# Searching crystals that contain hafnium for a target band gap

Which of 8 crystals that contain hafnium has a band gap of 3.06 eV, within 0.20 eV? The band gap is calculated with rSCAN in VASP for one candidate at a time.

For each candidate the formation energy is already known from earlier work of this kind and appears in the table that follows.

```
candidate,structure,formation energy (eV/atom)
HfPtGe,half-Heusler,-1.07
Hf2W3N5,P-6m2,-0.82
BaSrHf2O6,Amm2,-3.75
Hf2W3N5,I4/mmm,-0.77
SrHfO3,I4/mcm,-3.76
ZrHfPb2Se6,Cm,-1.02
ZrHfO4,R-3m,-3.82
HfNi2Si2,I4/mmm,-0.78
```

The choice of candidates rests on earlier results for crystals that contain hafnium: in these, a higher formation energy usually comes with a smaller band gap.

1. The search starts with Hf2W3N5 (I4/mmm), which gives 0.00 eV.
2. The result is too low. The next candidate therefore has a lower formation energy: BaSrHf2O6, at -3.75 eV/atom, which gives 4.25 eV.
3. The result is too high. The next candidate therefore has a higher formation energy: HfPtGe, at -1.07 eV/atom, which gives 1.29 eV.

Across three runs, the search narrowed the formation energy of the wanted crystal to the interval from -3.75 eV/atom to -1.07 eV/atom, as the results and the guiding rule require. The candidate list holds no untried crystal in that interval, and the search ends without a result. The closest value obtained was that of BaSrHf2O6, 4.25 eV.